### Screening crystals of three elements by minimum direct gap

9 crystals of three elements are candidates. Target minimum direct gap: 1.54 eV, within 0.07 eV. Each is calculated in turn with r2SCAN+D3(BJ) in GPAW 26.7.0. Relaxation of the structures was done earlier, with LDA. Known mean atomic mass of the candidates:

```
candidate,structure,mean atomic mass (u)
KGe3P3,Pmc2_1,50
AlGa2As3,P3m1,65
LiGaO2,R-3m,27
CsGe3P3,Pmc2_1,63
Al3As2P,Imm2,44
NaGe3P3,Pmc2_1,48
Ga3AlN4,Cm,37
LiGe3P3,Pmc2_1,45
AlGa3P4,Cm,45
```

In earlier results for crystals of three elements, the minimum direct gap is mostly smaller when the mean atomic mass is higher. This is used to pick candidates.

The first candidate, KGe3P3, gives 1.69 eV. This is too high, so a crystal with a higher mean atomic mass is taken next: CsGe3P3, whose mean atomic mass is 63 u. It gives 1.56 eV. That meets the target. The search ends with this crystal after two runs.